**Screening films that contain antimony for a target band gap**

Which of 12 films that contain antimony has a band gap of 2.083 eV, give or take 0.050 eV? To answer this, we calculate the band gap of one candidate after another, using PBEsol in the unnamed code. Before starting, we gather the mean nearest-neighbour distance of each candidate from earlier calculations in the following table.

| candidate | crystal structure | film | mean nearest-neighbour distance (Å) |
|---|---|---|---|
| TiSb2(101) | I4/mcm | 10.8 Å | 2.791 |
| Al4GaSb5(100) | Imm2 | 4.3 Å | 2.610 |
| Al5SbAs3P(11-20) | R3m | 8.1 Å | 2.432 |
| AgSbSe(010) | Pnma | 8.6 Å | 2.568 |
| Ga3SbAsP(11-20) | P3m1 | 6.1 Å | 2.430 |
| Sr3Zn4Sb4(110) | Immm | 13.1 Å | 2.832 |
| Ga4BSb2As3(11-20) | R3m | 8.0 Å | 2.383 |
| Li9Bi2Sb(001) | Immm | 21.0 Å | 2.783 |
| Si6Sb2N4O3(010) | – | 8 Å, Sb at the surface | 1.756 |
| LiSbO3(11-20) | R-3 | 7.8 Å | 1.955 |
| Hf5Sn6Sb4(0001) | – | 13 Å, Sb at the surface | 2.936 |
| TiCrSb2(10-10) | – | 14 Å, Sb at the surface | 2.704 |

For films that contain antimony, earlier results suggest that a larger mean nearest-neighbour distance mostly goes with a smaller band gap. This trend helps us decide which candidate to try next.

We start with TiCrSb2(10-10), whose band gap comes out as 0.000 eV. Since we are below the target, the next candidate should have a smaller mean nearest-neighbour distance. We choose LiSbO3(11-20), whose mean nearest-neighbour distance is 1.955 Å, and get 2.114 eV. This crystal is therefore the one we were looking for, and the search ends here.